The task is to find the shear strain between [1-100] and [0001] at which the mean nearest-neighbour distance of Al2Ga (P-3m1) reaches 2.8449 Å, within 0.0008 Å, using PBEsol calculations in GPAW. The available settings were limited to 0, +1.5, +3 and +4.5 %.

The search begins at +4.5 %, with a result of 2.8381 Å.

Starting at the edge of the range produced a result that was too low. The search therefore continues on the one remaining side with +3 %, for which the calculation gives 2.8445 Å. This is within the tolerance, and the search ends after two runs.